# Search over biaxial strain in the (111) plane for a target minimum direct gap in InP (zinc blende)

This section describes a search for the biaxial strain in the (111) plane that brings the minimum direct gap of InP (zinc blende) to 0.446 eV, within a tolerance of 0.010 eV. All runs used PBEsol in Quantum ESPRESSO 7.5. Runs could be performed only at -1.5, -0.75, 0, +0.75 and +1.5 %.

The search begins at 0 %, with a result of 0.558 eV.

This lies above the target. To learn in which direction the value changes, a second run was made at -0.75 %, giving 0.581 eV.

The last step took the value further from the target. Going the other way, to +1.5 %, gives 0.350 eV.

The linear estimate based on the last two runs is about +0.56 %. At +0.75 %, the nearest setting available, the result is 0.451 eV.

That result lies within the tolerance, so the search stops after four runs.